Using PBE+D3(BJ) in VASP, we looked for the share of S replaced by P at which the lattice parameter a of ZrHfNbS6 (Cm) comes to 12.95 Å, allowing a deviation of 0.01 Å. The available runs are restricted to 0, 5.56, 8.33 and 16.67 %, and intermediate settings were not computed.

A first calculation at 8.33 % yields 12.87 Å.

That falls short of the target. To learn which way to move, we ran a second calculation at 16.67 %, with a result of 12.82 Å.

Moving the wrong way, the result called for a run on the other side, at 0 %, which yields 12.95 Å.

That is close enough to the target, 12.95 Å, and the search stops here after three runs.